**Adjusting pressure to obtain a given Fermi velocity for LiAgSn2 (P-3m1)**

At which pressure does the Fermi velocity of LiAgSn2 (P-3m1) reach 9.643 ×10⁵ m/s, within 0.040 ×10⁵ m/s? Calculations with PBE in SIESTA are used to answer this. Calculations are available at 0, 0.5, 1 and 2 GPa and at no other settings.

Starting at 1 GPa gives a value of 9.713 ×10⁵ m/s.

This is too high. Since a single run does not show in which direction to move, a second run is made at 2 GPa. It gives 10.003 ×10⁵ m/s.

Having gone in the wrong direction, the search continues on the opposite side at 0.5 GPa, where the result is 9.532 ×10⁵ m/s.

Both 0.5 GPa and 1 GPa, adjacent in the list of settings, give results on opposite sides of the target of 9.643 ×10⁵ m/s, and neither is close enough. The nearer is 1 GPa, with 9.713 ×10⁵ m/s. Interpolating linearly between them gives about 0.81 GPa.